Identification of a crystal with a specified Young's modulus among crystals that contain indium

PET-MAD-S 1.6+D3(BJ) calculations in UPET are used to identify, among 12 crystals that contain indium, a crystal whose Young's modulus equals 270.2 GPa within 9.0 GPa. One candidate is calculated at a time. For each candidate, the volume per atom obtained in earlier calculations is summarised in the table below.

```
candidate,structure,volume per atom (Å³)
GaInS2,R3m,23.70
InTe,P-6m2,35.23
InSbTeSe2,R3m,27.61
In8Te2Se5S,P3m1,30.44
Sc5AlIn2N8,P2,11.14
InSbI6,R3,39.82
LiIn3P2Te2,P-4m2,28.45
Al2InBi3,I-4m2,33.70
InS,C2/m,22.90
NaIn2AgS4,C2/m,20.28
In7P6N,Imm2,23.66
YAlInN3,P3m1,11.63
```

For crystals that contain indium, it is known from earlier results that the Young's modulus is mostly lower where the volume per atom is larger. This relation is applied when candidates are chosen.

Calculation of the first candidate, In8Te2Se5S, gives 37.3 GPa. Since this result is too low, a crystal with a smaller volume per atom is selected next: Sc5AlIn2N8, with 11.14 Å³, which gives 349.2 GPa. Since this result is too high, a crystal with a larger volume per atom is selected next: NaIn2AgS4, with 20.28 Å³, which gives 57.7 GPa. Taking a straight line through the preceding two results, a volume per atom near 13.62 Å³ is predicted. Among the remaining crystals, YAlInN3 (11.63 Å³) is nearest and yields 268.9 GPa. The target of 270.2 GPa is thus met by this crystal, and no further candidates were examined.